Let's find which of 12 copper-doped crystals reaches a substitution energy of 1.8 eV, within 0.1 eV. The substitution energy of each candidate comes from r2SCAN in the unnamed code, one at a time. We can start from what earlier calculations tell us, namely the distance to the site's neighbours of each candidate:

```
candidate  crystal structure                      defect  mean distance to neighbours (Å)
In2Ag9Sn                P2/m  Cu-doped, cell of 24 atoms                            2.919
MgWO4                   P2/c  Cu-doped, cell of 24 atoms                            2.084
WSi2                  P6_222  Cu-doped, cell of 27 atoms                            2.599
Mg2ZnO3                P-3m1  Cu-doped, cell of 36 atoms                            2.051
Co3NiSi4                  R3  Cu-doped, cell of 32 atoms                            2.539
Ag                       fcc  Cu-doped, cell of 27 atoms                            2.857
CaZn2Sb2               P-3m1  Cu-doped, cell of 30 atoms                            2.669
MnPd               CsCl type  Cu-doped, cell of 32 atoms                            2.653
MgGeP2                 I-42d  Cu-doped, cell of 40 atoms                            2.331
TaNi5                  F-43m  Cu-doped, cell of 24 atoms                            2.744
TiCo2            cubic Laves  Cu-doped, cell of 24 atoms                            2.355
Zn5CdTe5S               P3m1  Cu-doped, cell of 48 atoms                            2.559
```

So for copper-doped crystals, the earlier results suggest a rule: when the distance to the site's neighbours is larger, the substitution energy is mostly lower. We use that to pick candidates.

For the first run we take Cu-doped WSi2 and get 0.0 eV.

We're under the target, so the next candidate should have a smaller distance to the site's neighbours. Cu-doped TiCo2 has 2.355 Å, and it comes out at 0.4 eV.

Too low. We go to a smaller distance to the site's neighbours and take Cu-doped MgWO4, whose distance to the site's neighbours is 2.084 Å. That gives 5.3 eV.

If we draw a straight line through the last two points, the target sits at a distance to the site's neighbours near 2.278 Å. The closest remaining candidate is Cu-doped MgGeP2, at 2.331 Å, which gives 1.8 eV.

This is close enough to the target of 1.8 eV, so the search can stop with this crystal.